Minimum direct gap of InTeI (single layer) as a function of strain along a shortest lattice vector under uniaxial stress

The strain along a shortest lattice vector under uniaxial stress at which InTeI (single layer) attains a minimum direct gap of 1.95 eV, within 0.01 eV, is sought through calculations with PBE in GPAW 26.7.0. The runs are restricted to 0, +0.75, +1.5 and +3 %.

Initially, at 0 %, the value is 2.01 eV.

The next run uses +1.5 % and gives 1.95 eV. It lies on the only remaining side, because the first run, at an extreme setting, was too high. The target of 1.95 eV is thus met within the tolerance.